Maximum zone-centre phonon frequency without LO shift among crystals of space group Pm

For 11 crystals of space group Pm, the maximum zone-centre phonon frequency without LO shift is calculated successively with PET-OMAD-S in UPET 0.3.1 until one is found with a value of 735 cm⁻¹, within 30 cm⁻¹. The candidates and their known values of the mean atomic mass are presented in the following table.

```
candidate    mean atomic mass (u)
PdPtSiGe                   100.55
Ta2WCN2                     97.63
GaAl3N4                     25.84
HfGe5N8                     46.69
Sc2Al3Ga3N8                 30.76
Cd2Pb6Se5S3                122.44
Pt8Si5Ge3                  119.93
Mg2Zn2TeSe3                 67.99
AlGa4In3As8                 78.11
BaCaSb4                    110.74
Ta3VO10                     53.84
```

The choice of candidates rests on earlier findings for crystals of space group Pm, according to which their mean atomic masses and maximum zone-centre phonon frequencies without LO shift mostly vary in opposite directions.

The initial candidate, Pt8Si5Ge3, gives a value of 390 cm⁻¹.

Because this value is below the target, the next calculation concerns Mg2Zn2TeSe3, whose mean atomic mass is lower, at 67.99 u. It returns 299 cm⁻¹.

For Mg2Zn2TeSe3, the result moved away from the target in spite of the rule of thumb. Evidently the mean atomic mass is not all that matters, and further candidates are considered. Since the value falls short of the target, the search turns to a crystal with a lower mean atomic mass, namely GaAl3N4 (25.84 u). The result is 717 cm⁻¹.

GaAl3N4 meets the target with a value of 717 cm⁻¹. The search required three runs.